# Which pressure gives MgGe2SnN4 (Cm) the wanted density

Runs with PET-MAD-S 1.6 in UPET determine at which pressure the density of MgGe2SnN4 (Cm) equals 5.92 g/cm³, within 0.07 g/cm³. We can run calculations only at 0, 5, 10 and 20 GPa.

Starting at 0 GPa, the calculation gives 5.36 g/cm³. The current result is too low, and pressure raises the density. The next run therefore uses 5 GPa and yields 5.59 g/cm³. The last two runs, joined by a straight line, point to roughly 12.2 GPa. At 10 GPa, the nearest available setting, the result is 5.79 g/cm³. We keep the direction and extend the step to 20 GPa. The result is 6.13 g/cm³. Both neighbouring settings, 10 GPa and 20 GPa, miss the tolerance, although their results lie on either side of the target of 5.92 g/cm³. Of the two, 10 GPa is closer, with 5.79 g/cm³. A linear estimate puts the target at about 13.8 GPa.